# Crystals of four elements with a chosen mean nearest-neighbour distance

Among 12 crystals of four elements, one is wanted with a mean nearest-neighbour distance of 2.802 Å, give or take 0.030 Å. The mean nearest-neighbour distance comes from PET-OMat-S calculations in UPET 0.3.1, run for one candidate at a time.

Each candidate's mean atomic mass is already available, as listed here.

```
candidate,structure,mean atomic mass (u)
Li2TaSbS6,R3,50.89
Hg2GeSnAs4,I-4,111.53
ZnCd2Hg2Te5,Imm2,132.94
PdPtSiGe,Pmc2_1,100.55
Zn2Pb2SeS3,P3m1,90.04
FeNiSiGe,P2_1,53.81
TiCoNiSi6,I4mm,37.11
Ge6SnTe6Se,Cm,99.93
Ti3Co3SiGe2,P-62m,54.86
B4BiSbAs2,P-42m,65.48
LaYCr2O6,R3,42.78
ZrTiCo2Sb2,P-4m2,83.41
```

Among crystals of four elements, a higher mean atomic mass has mostly gone with a larger mean nearest-neighbour distance in earlier results. That is a useful guide for picking the next candidate.

The first crystal calculated is Li2TaSbS6. Its mean nearest-neighbour distance is 2.431 Å. That is too low, so the next candidate has a higher mean atomic mass: Ge6SnTe6Se, with 99.93 u. It gives 2.810 Å. This is the crystal that was being looked for, so the search ends here.